We ask at which strain along [001] under uniaxial stress the minimum direct gap of MgSiO3 (C2/c) reaches 7.065 eV, within 0.006 eV, and answer this with calculations using PBEsol0 in VASP. Before these calculations, the crystal structures had been relaxed with PBE. Only the settings -2, -1, 0, +1 and +2 % enter the calculations, so the answer must come from among them.

A first run at -1 % returns 7.096 eV. The first value is too high, but the way down is not yet clear. A run at 0 % gives 7.067 eV. With this result inside the tolerance, the search concludes.